The question was which of 9 crystals of space group R3 has a minimum direct gap of 1.85 eV, within 0.10 eV. We calculated the minimum direct gap for one candidate at a time with revTPSS in VASP. The structures used here had been relaxed beforehand with PBEsol. We used the known mean atomic mass of the candidates, listed here.

\begin{tabular}{lr}
\hline
candidate & mean atomic mass (u) \\
\hline
Li2BiPO6 & 35.0 \\
Sc3AlO6 & 25.8 \\
Li2NbBiO6 & 41.2 \\
Sc2GaInO6 & 37.0 \\
Sc2AlGaO6 & 28.3 \\
Y3AlO6 & 39.0 \\
Ga2InP3 & 57.9 \\
Sc3InO6 & 34.6 \\
Sc3GaO6 & 30.1 \\
\hline
\end{tabular}

Among crystals of space group R3, a higher mean atomic mass had mostly gone with a smaller minimum direct gap in earlier results, and we chose candidates accordingly.

The first candidate was Sc2AlGaO6, and its minimum direct gap came out as 4.90 eV.

Too high. The next candidate, Y3AlO6, had a higher mean atomic mass of 39.0 u and came out at 4.78 eV.

This was too high, so a crystal with a higher mean atomic mass came next: Ga2InP3, whose mean atomic mass is 57.9 u. It gave 1.09 eV.

Since the result was too low, we chose Li2NbBiO6, with a lower mean atomic mass (41.2 u). Its result was 1.82 eV.

The result was within the tolerance, and the search ended with this crystal.